For Cu2O (Pn-3m), we search for the pressure that gives a mean nearest-neighbour distance of 1.7974 Å within 0.0020 Å. The calculations use PBEsol in VASP. The available settings are 0, 3, 6 and 9 GPa, and no others.

Our first run uses 6 GPa and returns 1.8072 Å.

So far the result is too high, and pressure usually brings the atoms closer together. The search therefore continues with 9 GPa and obtains 1.7961 Å.

This lies within the tolerance of the target, so the search ends.

The runs, interpolated, give about 8.65 GPa for exactly 1.7974 Å.